## Screening sheets that contain bromine for a prescribed band gap

We search 9 sheets that contain bromine for a band gap of 2.38 eV within 0.07 eV. The band gap of each candidate is calculated separately with PBE in GPAW. For each candidate, the mean nearest-neighbour distance has been calculated before. These values are summarised in the table that follows.

```
candidate   mean nearest-neighbour distance (Å)
GaAuBr4                                  2.6155
CdSnBr6                                  2.6791
LiBiBr4                                  2.8421
TiCdBr3Cl3                               2.4633
MoPBr                                    2.5193
BiSbIBr5                                 2.8767
ZnSnBr6                                  2.6511
As2I3Br2Cl                               2.6852
Zr2BrN2Cl                                2.3754
```

Earlier results for sheets that contain bromine show that those with a larger mean nearest-neighbour distance mostly have a larger band gap. This guides the choice among the candidates.

Starting with MoPBr, the result is 0.22 eV. Since the value is too low, BiSbIBr5 is taken next for its larger mean nearest-neighbour distance of 2.8767 Å. The result is 2.48 eV. A linear estimate from the last two results places the target near a mean nearest-neighbour distance of 2.8609 Å. The closest remaining candidate is LiBiBr4, at 2.8421 Å, which gives 2.49 eV. Against expectation, the result for LiBiBr4 is further from the target. The mean nearest-neighbour distance gives only a rough guide. Since the value is too high, As2I3Br2Cl is taken next for its smaller mean nearest-neighbour distance of 2.6852 Å. The result is 2.41 eV. The result agrees with the target of 2.38 eV within the tolerance. This crystal is the one looked for.